For Cu3Pd (P4/mmm), the aim is to find the pressure at which the mean nearest-neighbour distance comes to 2.593 Å within 0.001 Å. Calculations with PET-OMat-S, carried out in UPET 0.3.1, settle the matter. Runs are possible at no settings other than 0, 1.5, 3 and 4.5 GPa, so the question can be answered only to within the spacing of this set.

The search opens with a run at 0 GPa, which gives 2.618 Å.

It is known that pressure usually brings the atoms closer together. With the current value too high, this fixes the side on which the search must continue, and the run with 1.5 GPa returned 2.610 Å.

Taking the last two results as lying on a straight line gives an estimate of about 4.7 GPa for the target. The closest setting available is 4.5 GPa, where the calculation gives 2.593 Å.

With this value inside the tolerance, the search comes to an end.

A complete record of the runs, listed in the order of their execution, is given in the table below.

```
pressure (GPa)  mean nearest-neighbour distance (Å)
0                                             2.618
1.5                                           2.610
4.5                                           2.593
```